## Finding a wanted maximum zone-centre phonon frequency without LO shift among crystals that contain niobium

Which of 9 crystals that contain niobium has a maximum zone-centre phonon frequency without LO shift of 891 cm⁻¹, within 10 cm⁻¹? We calculate the maximum zone-centre phonon frequency without LO shift one candidate at a time with MACE-MPA-0 in MACE. Earlier calculations give the mean nearest-neighbour distance of each candidate, listed below.

| candidate | mean nearest-neighbour distance (Å) |
|---|---|
| NbAlO4 (Pmma) | 1.916 |
| Hf2NbO6 (P-3m1) | 2.186 |
| HfTiNb2N4 (P2/m) | 2.174 |
| LaNbSe4 (C2/c) | 2.609 |
| NbCrSiC (Pmm2) | 2.223 |
| Ba3ZrNb2O9 (P4/mmm) | 2.255 |
| Li2NbVO6 (Amm2) | 1.852 |
| Nb4CrN5 (P-6m2) | 2.200 |
| TiNbN2 (R-3m) | 2.139 |

Earlier results give us a hint for crystals that contain niobium. Those whose mean nearest-neighbour distance is larger mostly have a maximum zone-centre phonon frequency without LO shift that is lower, so we pick candidates with that in mind.

1. Our first calculation is for Ba3ZrNb2O9, and it gives a maximum zone-centre phonon frequency without LO shift of 603 cm⁻¹.
2. We need to go up, so we try a smaller mean nearest-neighbour distance: NbAlO4 at 1.916 Å, which gives 731 cm⁻¹.
3. The value falls short, so we look for a smaller mean nearest-neighbour distance. Li2NbVO6 has 1.852 Å and gives 891 cm⁻¹.

That lies close enough to 891 cm⁻¹, so this is the crystal the search was meant to find.